The aim is to find which of 9 crystals that contain selenium has an effective electron mass of 0.10 mₑ, within 0.01 mₑ. The effective electron mass is calculated for one candidate at a time, with LDA in GPAW.

For each candidate, the minimum direct gap is available from earlier calculations. The table that follows gives these values.

```
candidate,minimum direct gap (eV)
CsRbMgSe2 (P-4m2),1.734
Zn4TeSe2S (Pmm2),1.004
NaLiSe (P4/nmm),2.490
In2SeS (Pmn2_1),1.168
In2Au2Se3S (C2),0.680
Sc2Se3 (P-3m1),1.677
ZnBeTeSe (P3m1),1.339
Cd8SeS7 (P3m1),0.610
CsBiSe2 (R-3m),1.278
```

Earlier results for crystals that contain selenium point to a relation between minimum direct gap and effective electron mass. A larger minimum direct gap mostly comes with a larger effective electron mass. The search is guided by this relation. The first calculation is for In2Au2Se3S. It yields an effective electron mass of 0.27 mₑ. Since the result is too high, Cd8SeS7 is chosen next for its smaller minimum direct gap of 0.610 eV. It yields 0.09 mₑ. This crystal is therefore the one that was sought.